The aim of this search is a minimum optical phonon frequency of 129 cm⁻¹ within 6 cm⁻¹ among 9 crystals that contain silicon. The minimum optical phonon frequency of each candidate was calculated individually with RPBE in VASP. Each candidate's mean nearest-neighbour distance was already available from earlier calculations. I list them here.

```
candidate              mean nearest-neighbour distance (Å)
SiGe3 (P-3m1)                                       2.4748
SiGeSn2 (P3m1)                                      2.6759
MgSiSbN (P3m1)                                      2.0676
GaAgSi (half-Heusler)                               2.6749
MgSiN2 (P3m1)                                       1.8025
GaAuSi (half-Heusler)                               2.6642
SiC3 (P-4m2)                                        1.7055
HfSi (Cmmm)                                         2.7322
SiGe7 (Pmm2)                                        2.4891
```

To choose among the candidates, I relied on earlier results for crystals that contain silicon: in these, the minimum optical phonon frequency is mostly lower where the mean nearest-neighbour distance is larger.

For the first candidate, SiGe7, the calculation gives 72 cm⁻¹. The value is below the target. Moving to a smaller mean nearest-neighbour distance, I calculated MgSiSbN, whose mean nearest-neighbour distance is 2.0676 Å, and found 117 cm⁻¹. Since the result falls short of the target, the next candidate has a smaller mean nearest-neighbour distance. I took MgSiN2 (1.8025 Å) and obtained 208 cm⁻¹. Based on the results so far and the rule that guided the search, the crystal I was looking for should have a mean nearest-neighbour distance between 1.8025 Å and 2.0676 Å. None of the candidates I had not yet tried falls in that range, so I ended the search after three runs. The closest result was that of MgSiSbN, with 117 cm⁻¹.